This section shows how the pressure needed for a lattice parameter a of 3.78 Å in ZnS (R3m) can be found by calculation. We accept a deviation of 0.01 Å and use Stillinger-Weber in LAMMPS 22 Jul 2025. The available settings are limited to 0, 3, 6 and 9 GPa, and the answer must be sought among these.

A first calculation is made at 0 GPa. The result is 3.82 Å.

The current value is too high. From physics we expect the following: pressure usually shortens the lattice parameters. Following this, we continue with 3 GPa and obtain 3.78 Å.

This is within the tolerance of the target, so the search ends here after two runs.